### Finding the pressure at which AlB7N8 (Imm2) reaches a set volume per atom

Question: which pressure gives AlB7N8 (Imm2) a volume per atom of 8.20 Å³, within 0.06 Å³? It is answered by runs with PBE+D3(BJ) in VASP. At settings other than 0, 2, 4 and 8 GPa, no runs are possible.

A first calculation at 0 GPa yields 9.48 Å³. So far the result is too high, and pressure lowers the volume per atom. This points to 2 GPa as the next setting. It gives 8.99 Å³. By a linear estimate from the last two runs, the target lies near 5.2 GPa. The closest setting available, 4 GPa, gives 8.66 Å³. Drawing a straight line through the last two results puts the target at about 6.8 GPa, so 8 GPa is run next and gives 8.21 Å³. That result is close enough to the target of 8.20 Å³, and the search stops after four runs.